At what biaxial strain in the (001) plane does Tl4PbTe3 (I4/mcm) have a volume per atom of 34.0 Å³, within 0.1 Å³? Calculations with r2SCAN in VASP answer this. Of all possible settings, only 0, +0.75, +1.5 and +2.25 % are covered by calculations.

Starting at 0 % yields 33.4 Å³. Given that stretching a crystal usually gives it more volume, and that the present result is too low, the search continues with +1.5 %. The value there is 34.0 Å³. With that, the result lies within the tolerance, and the search stops after two runs.